Biaxial strain in the (0001) plane needed to reach a target volume per atom for TaCrS4 (P-6m2)

At which biaxial strain in the (0001) plane does the volume per atom of TaCrS4 (P-6m2) reach 18.178 Å³, within 0.060 Å³? Calculations with rev-vdW-DF2 in VASP 6.6.1 answer this. Sampling is restricted to 0, +1.5, +3 and +4.5 %, with nothing in between.

First run: 0 %, giving 17.705 Å³. So far the result is too low. Because stretching a crystal usually gives it more volume, the search turns to +1.5 %. The run there gives 18.159 Å³. The target of 18.178 Å³ is met within the tolerance, and the search is complete after two runs.